The task is to find, among 9 crystals of space group P4/mmm, one with a Fermi velocity within 0.1 ×10⁵ m/s of 3.2 ×10⁵ m/s. Each candidate requires a separate PBE calculation in CP2K. The geometries were taken from a prior relaxation with r2SCAN. The following table gives the known mean atomic mass of all candidates.

\begin{tabular}{lr}
\hline
candidate & mean atomic mass (u) \\
\hline
HfGa2Ag & 106.45 \\
Ga2CuIr & 98.80 \\
ZrTaGe2 & 104.36 \\
TiTaRu2 & 107.74 \\
ZrTaC2 & 74.05 \\
ZrTaSi2 & 82.09 \\
TaNbC2 & 74.47 \\
ZrTaB2 & 73.45 \\
In2CuIr & 121.35 \\
\hline
\end{tabular}

Among crystals of space group P4/mmm, a higher mean atomic mass has in earlier results mostly gone with a lower Fermi velocity. The choice of candidates follows this rule.

The first run, on ZrTaC2, yields 7.6 ×10⁵ m/s. Since the value lies above the target, TiTaRu2 is chosen for its higher mean atomic mass of 107.74 u. It yields 3.2 ×10⁵ m/s. This is the crystal sought. The search is complete after two runs.